## The band gap of NaNbO3 (R3c) and the strain along [0001] under uniaxial stress that delivers it

Calculations with PBE, run in Quantum ESPRESSO, are used to find the strain along [0001] under uniaxial stress that brings the band gap of NaNbO3 (R3c) to 2.81 eV, allowing 0.01 eV either way. Only certain settings are open to the calculations here, namely -1.5, -0.75, 0, +0.75 and +1.5 %.

Starting at 0 %, we obtain 2.87 eV. The result lies above the target. To learn which way to move, we need a second point, so the next run is at +1.5 %. It comes out at 2.92 eV.

A straight line through the last two runs reaches the target at about -1.80 %. The nearest available setting is -1.5 %, which gives 2.81 eV. This falls within the tolerance of the target, and the search ends after three runs.

Below, the runs are listed one by one, in the same order as they were performed.

```json
[
  {"strain (%)": 0, "band gap (eV)": 2.87},
  {"strain (%)": 1.5, "band gap (eV)": 2.92},
  {"strain (%)": -1.5, "band gap (eV)": 2.81}
]
```